## Reaching a target Young's modulus for GaIn3P4 (Pm) by adjusting the share of In replaced by Al

We want the Young's modulus of GaIn3P4 (Pm) to equal 89.64 GPa, within 2.00 GPa. The setting we vary is the share of In replaced by Al. Each run is a PET-MAD-S 1.6 calculation in UPET 0.3.1. Only the following settings can be chosen for a run: 0, 33.3, 66.7 and 100 %.

The first run is at 33.3 %. It gives 98.22 GPa. We are too high. A single run cannot show the right direction. The second run, at 100 %, gives 121.22 GPa. The last two runs define a straight line. That line hits the target near 8 %. We run at 0 %, the nearest setting, and obtain 89.07 GPa. We have hit the target within the tolerance. The search is over.